Among 12 crystals with the cubic perovskite structure, which one has an electronic permittivity close to 4.9? We accept anything within 0.1. Each run is an r2SCAN calculation in the unnamed code. We start from what earlier calculations give us. That is the band gap of every candidate, listed below.

| candidate | band gap (eV) |
|---|---|
| RbCaF3 | 7.438 |
| LiTaO3 | 2.858 |
| BaZrO3 | 3.732 |
| RbZnF3 | 4.658 |
| BaLiF3 | 7.400 |
| TaAgO3 | 2.381 |
| CsMgF3 | 7.994 |
| PbZrO3 | 2.851 |
| CaLiF3 | 7.357 |
| KTaO3 | 2.626 |
| RbCdF3 | 3.956 |
| CaTiO3 | 2.319 |

Earlier results give us a hint for crystals with the cubic perovskite structure. Those with a larger band gap mostly have a lower electronic permittivity. We let this guide the choice.

The first candidate is RbCaF3. Its electronic permittivity comes out at 2.1. Too low. We move to BaZrO3, whose band gap is smaller at 3.732 eV. That gives 4.5. Draw a straight line through the last two results. It puts the target at a band gap of about 3.114 eV. Of the crystals left, LiTaO3 comes nearest, at 2.858 eV. It gives 4.7. We fell short. So we pick KTaO3, which has a smaller band gap of 2.626 eV. The result is 4.9. That is close enough to the target. This crystal is the one, and it took four runs to find.